## The strain along [0001] under uniaxial stress that gives Sb (R-3m) a chosen volume per atom

At which strain along [0001] under uniaxial stress does the volume per atom of Sb (R-3m) come to 32.341 Å³, within 0.050 Å³? Calculations with PBE in Quantum ESPRESSO answer this. Runs are possible at -2.4, -1.2, 0, +1.2 and +2.4 % only.

A first run at 0 % returns 31.941 Å³. The current value is too low. It is known that stretching a crystal usually gives it more volume. This points the search to +2.4 %, and the run there gives 32.373 Å³. With this result inside the tolerance, the search concludes after two runs. Interpolation between the runs places exactly 32.341 Å³ at about +2.22 %.